Determination of the pressure that yields a prescribed lattice parameter a in Na (bcc)

At which pressure does the lattice parameter a of Na (bcc) come to 3.92 Å, within 0.03 Å? This is determined below with PW91 in VASP 6.6.1. The settings considered here are restricted to 0, 2, 4 and 8 GPa.

A first calculation at 0 GPa gives 4.18 Å.

It is known that pressure usually shortens the lattice parameters. With the current value too high, the calculation was therefore repeated at 2 GPa, which yielded 3.93 Å.

The result is therefore sufficiently close to the target of 3.92 Å, and no further runs were needed.